### Selecting from crystals of space group Pm by minimum direct gap

The task is to find, among 12 crystals of space group Pm, a crystal with a minimum direct gap of 1.86 eV within 0.09 eV. We use r2SCAN+D3(BJ) in VASP and treat the candidates one by one.

Earlier calculations give the volume per atom of each candidate, as the following table lists.

\begin{tabular}{lr}
\hline
candidate & volume per atom (Å³) \\
\hline
WMoSeS3 & 18.55 \\
Ga3SbTe4Se2 & 28.22 \\
Hf2TeSe2S & 26.12 \\
Ag2C2SN2O & 16.36 \\
ZrSeS2 & 22.12 \\
HfTiSe2S2 & 22.19 \\
Ga8Se7S & 24.09 \\
MoSeS & 19.18 \\
Ga4In4Se7S & 26.60 \\
Li2C2SN2O & 14.49 \\
In2BiSbTe6 & 32.66 \\
BiSbTe2Se & 32.09 \\
\hline
\end{tabular}

The choice of the next candidate follows a trend seen in earlier results for crystals of space group Pm: a larger volume per atom mostly comes with a smaller minimum direct gap.

We begin with Hf2TeSe2S, which gives 0.48 eV. Too low a value calls for a smaller volume per atom. With 19.18 Å³, MoSeS fits, and its calculation yields 1.25 eV. This result is too low, so we turn to a crystal with a smaller volume per atom: Ag2C2SN2O, whose volume per atom is 16.36 Å³. It gives 2.68 eV. Drawing a straight line through the two latest results, we expect the target at a volume per atom of roughly 17.98 Å³. WMoSeS3, with 18.55 Å³, lies nearest among the rest. It yields 1.63 eV. After four runs, the search ends without a match. The results so far, together with the rule that guides the search, place the wanted crystal at a volume per atom between 16.36 Å³ and 18.55 Å³, but none of the untried candidates falls in that range. The closest result belongs to WMoSeS3, at 1.63 eV.